We look for the share of Mg replaced by Cd that brings the density of MgZnSeS (P3m1) to 3.691 g/cm³, with a tolerance of 0.070 g/cm³. Each run uses r2SCAN+rVV10 in the unnamed code. Only the settings 0, 33.3, 66.7 and 100 % are available for runs.

Run one uses 33.3 % and returns 4.181 g/cm³.

Too high, and with only one point you cannot tell the direction. The next run, at 100 %, gives 5.079 g/cm³.

Since the result moved away from the target, you go the other way to 0 %. The result is 3.702 g/cm³.

That meets the target within the tolerance. The search ends here, after three runs.